Using PBEsol in SIESTA, I searched for the biaxial strain in the (001) plane at which ZrO2 (P4_2/nmc) has a band gap of 4.029 eV, with a tolerance of 0.006 eV. In practice, runs were possible at the following settings and no others: -2.4, -1.6, -0.8 and 0 %.

A first run was made at −1.6 %, and the result is 4.000 eV. The value is below the target, but with only one result the direction is unclear, so I tried 0 % next, which gives 3.904 eV. A straight line through the last two runs reaches the target at about −2.08 %. The nearest available setting is −2.4 %, which gives 4.027 eV. Since this is within the tolerance, the search stopped at this point, having taken three runs.

The table below lists all of the runs described above, in the order in which they were carried out.

```
strain (%)  band gap (eV)
−1.6                4.000
0                   3.904
−2.4                4.027
```